### BaPd2AsP (P4mm): adjusting shear strain between [001] and [100] to reach a required mean nearest-neighbour distance

In this example, runs with PBEsol in VASP are made at different settings of shear strain between [001] and [100] until the mean nearest-neighbour distance of BaPd2AsP (P4mm) lies within 0.0008 Å of 2.6177 Å. Calculations are available only at the following settings: 0, +1.5, +3 and +4.5 %.

The first run, at 0 %, gives 2.6230 Å.
An extreme setting was used first, and the value it produced is above the target. Because no setting lies further out, the search proceeds inward to +3 %, which gives 2.6127 Å.
A linear estimate gives about +1.5 %. The next run uses the nearest available setting, +1.5 %, and yields 2.6179 Å.
This agrees with the target of 2.6177 Å to within the tolerance, which ends the search after three runs.